Which biaxial strain in the (0001) plane gives GaAlP2 (P3m1) the wanted in-plane stress

For GaAlP2 (P3m1), we look for the biaxial strain in the (0001) plane at which the in-plane stress equals 1.67 GPa to within 0.40 GPa. Each run uses LDA in CP2K 2026.2. The available runs cover -2, -1, +1 and +2 % and no other settings.

We start at −1 % and obtain −2.17 GPa.

Setting +1 % is tried next and gives 1.93 GPa. The choice follows from the last result being too low, since more stretching needs more tensile stress.

The result is close enough to 1.67 GPa, and no further runs are needed.

By interpolation, the setting for exactly 1.67 GPa lies near +0.87 %.